Picking a crystal by its maximum zone-centre phonon frequency without LO shift among crystals that contain tellurium

Which of these 12 crystals that contain tellurium has a maximum zone-centre phonon frequency without LO shift of 209 cm⁻¹, within 9 cm⁻¹? We calculate the maximum zone-centre phonon frequency without LO shift one candidate at a time with Stillinger-Weber in LAMMPS 22 Jul 2025.

We already have the mean atomic mass of each candidate, shown below.

| candidate | structure | mean atomic mass (u) |
|---|---|---|
| Zn2Hg3Te4Se | R3m | 132.19 |
| Cd4HgTe3Se2 | R3m | 119.10 |
| Zn2HgTeSe2 | P3m1 | 102.82 |
| Zn4Te2SeS | P3m1 | 78.47 |
| Cd5Te4Se | I-4 | 115.14 |
| Zn7HgTe2Se6 | Amm2 | 86.70 |
| Zn2Cd3Te3S2 | R3m | 91.49 |
| Zn3Te2S | Cm | 80.57 |
| Hg4Te3Se | P-4m2 | 158.02 |
| Zn4TeSe2S | Pmm2 | 72.39 |
| ZnCd2Hg2Te5 | Imm2 | 132.94 |
| Hg5TeSe4 | Imm2 | 144.64 |

For crystals that contain tellurium, earlier results point to a pattern: when the mean atomic mass is higher, the maximum zone-centre phonon frequency without LO shift is mostly lower. We choose candidates with that in mind.

Starting with Zn7HgTe2Se6, we get 322 cm⁻¹.

Too high, which points to a higher mean atomic mass. Cd4HgTe3Se2, at 119.10 u, gives 239 cm⁻¹.

Drawing a line through the last two points, the target sits near a mean atomic mass of 130.81 u. Zn2Hg3Te4Se comes closest with 132.19 u and gives 289 cm⁻¹.

Zn2Hg3Te4Se went the wrong way despite its mean atomic mass. So mean atomic mass alone does not decide it, and the search goes on. Since that is too high, we choose Hg4Te3Se, with a higher mean atomic mass of 158.02 u, and obtain 202 cm⁻¹.

The search stops with this crystal, since it is the one we were looking for.